## Matching a required bulk modulus among crystals that contain arsenic

Among 11 crystals that contain arsenic, which one reaches a bulk modulus of 49.61 GPa within 3.00 GPa? r2SCAN calculations in GPAW 26.7.0 test one candidate at a time.

The mean nearest-neighbour distance of each candidate is known from earlier calculations and is listed below.

```
candidate              mean nearest-neighbour distance (Å)
NaTiAs (P4/nmm)                                      2.743
TaAs (NiAs type)                                     2.622
Al3In3As5P (P3m1)                                    2.491
PdAs2 (Pa-3)                                         2.453
Cd2Ge2AsP3 (C2)                                      2.406
Ga3InAs4 (P-43m)                                     2.491
MgGeAs2 (I-42d)                                      2.483
AlGa2InAsP3 (Pm)                                     2.403
Ga2CdGeAs4 (I-42m)                                   2.469
Ca3AsBr3 (Pm-3m)                                     2.964
LiMgAs (half-Heusler)                                2.674
```

For crystals that contain arsenic, earlier results link a larger mean nearest-neighbour distance to a lower bulk modulus in most cases. The choice of the next candidate follows this trend.

The calculation for Ga2CdGeAs4 comes first and yields 67.97 GPa. This is too high, so the next candidate has a larger mean nearest-neighbour distance: Al3In3As5P, at 2.491 Å. It gives 68.18 GPa. For Al3In3As5P, the result moved the wrong way. The mean nearest-neighbour distance is therefore not the only guide. To lower the result, a crystal with a larger mean nearest-neighbour distance is taken: TaAs (2.622 Å). Its result is 181.34 GPa. This goes against the rule of thumb: the value for TaAs lies further from the target. Other factors besides the mean nearest-neighbour distance play a part. To lower the result, a crystal with a larger mean nearest-neighbour distance is taken: Ca3AsBr3 (2.964 Å). Its result is 38.36 GPa. This is too low, so the next candidate has a smaller mean nearest-neighbour distance: NaTiAs, at 2.743 Å. It gives 49.08 GPa. Its result meets the target of 49.61 GPa within the tolerance, and the search among the crystals ends.